Candidates: 12 ruthenium-doped crystals that contain cobalt. The change in volume per atom of each is calculated in turn with PBEsol in VASP until one reaches 0.902 % within 0.050 %.

Candidate distances to the site's neighbours from earlier calculations are tabulated below.

| candidate | crystal structure | defect | mean distance to neighbours (Å) |
|---|---|---|---|
| CoNi3Si8 | Cmmm | Ru-doped, cell of 24 atoms | 2.3805 |
| FeCo2Si | Heusler | Ru-doped, cell of 32 atoms | 2.4964 |
| AlCo | WC type | Ru-doped, cell of 36 atoms | 2.6066 |
| Co4Si3Ge | R3 | Ru-doped, cell of 32 atoms | 2.5894 |
| CoCuBC | Amm2 | Ru-doped, cell of 32 atoms | 2.2609 |
| Co5Pd | R32 | Ru-doped, cell of 24 atoms | 2.5429 |
| TiCo3Rh3Mo | P4mm | Ru-doped, cell of 32 atoms | 2.6052 |
| CoNiSi4 | Pmmn | Ru-doped, cell of 24 atoms | 2.3986 |
| Fe7Co | Im-3m | Ru-doped, cell of 32 atoms | 2.4648 |
| CoSb3 | Im-3 | Ru-doped, cell of 32 atoms | 2.5717 |
| Co | fcc | Ru-doped, cell of 27 atoms | 2.4867 |
| CoSi2 | fluorite | Ru-doped, cell of 24 atoms | 2.4062 |

Within ruthenium-doped crystals that contain cobalt, earlier results link a larger distance to the site's neighbours to a smaller change in volume per atom in most cases. The selection relies on this.

Ru-doped TiCo3Rh3Mo is calculated first. Its change in volume per atom is 0.966 %. The result is above the target, so the next candidate has a larger distance to the site's neighbours: Ru-doped AlCo, at 2.6066 Å. It gives 0.895 %. The target of 0.902 % is met by this crystal, and the search stops here.